Screening crystals of three elements for a wanted band gap

Among 8 crystals of three elements, which one has a band gap of 6.5 eV, within 0.2 eV? We calculate the band gap one candidate at a time with GLLB-SC in GPAW. The crystal structures were relaxed beforehand with r2SCAN, and these calculations start from those structures. To guide the choice, this is the mean atomic mass of every candidate, already known:

| candidate | structure | mean atomic mass (u) |
|---|---|---|
| SnSiO4 | I-4 | 35.13 |
| SiSn3O8 | P2/m | 42.68 |
| Ge3SnTe4 | Cm | 105.88 |
| TiRuTe | half-Heusler | 92.18 |
| TlBiS2 | R-3m | 119.37 |
| Y2Ti2O7 | C2/m | 35.05 |
| Zn3CdSe4 | P-43m | 78.05 |
| Cd3WN4 | Pmn2_1 | 72.14 |

So, going by earlier results for crystals of three elements, a higher mean atomic mass mostly means a smaller band gap, and that is how the candidate is chosen.

First up is Cd3WN4, which gives 2.2 eV.

The value is too low. The next choice is therefore Y2Ti2O7, which has a lower mean atomic mass of 35.05 u, and its result is 6.4 eV.

That settles it: this crystal is the one we were looking for.